Band gap among crystals that contain tin

Using PBE in CP2K 2026.2, the band gap of 10 crystals that contain tin is calculated one candidate at a time until one lies within 0.10 eV of 3.15 eV. The geometries were taken from an earlier relaxation with PBEsol.

Each candidate's mean atomic mass is known beforehand and is given here.

\begin{tabular}{lr}
\hline
candidate & mean atomic mass (u) \\
\hline
Al2SnPbO6 (R32) & 47.6 \\
SnSiO4 (P6\_3) & 35.1 \\
CuAg3Au2Sn2 (Amm2) & 127.3 \\
ZnSnSe2 (P3m1) & 85.5 \\
HgSnPb2Te4 (P4/mmm) & 155.5 \\
Ag5AuSn2 (Amm2) & 121.7 \\
HfTiSn2O6 (Fm-3m) & 56.0 \\
Mg2SiSnO6 (R3) & 29.1 \\
Cs2SnPbI6 (P4/m) & 135.3 \\
SiGe3Sn2 (Imm2) & 80.6 \\
\hline
\end{tabular}

The choice is guided by earlier results for crystals that contain tin, in which a higher mean atomic mass mostly coincides with a smaller band gap.

1. A first calculation for HfTiSn2O6 gives 1.77 eV.
2. This lies below the target. With its lower mean atomic mass of 29.1 u, Mg2SiSnO6 is calculated next and gives 3.69 eV.
3. A linear estimate from the last two results places the target near a mean atomic mass of 36.7 u. The closest remaining candidate is SnSiO4, at 35.1 u, with 3.19 eV.

With a result inside the tolerance, this is the crystal sought, found after three runs.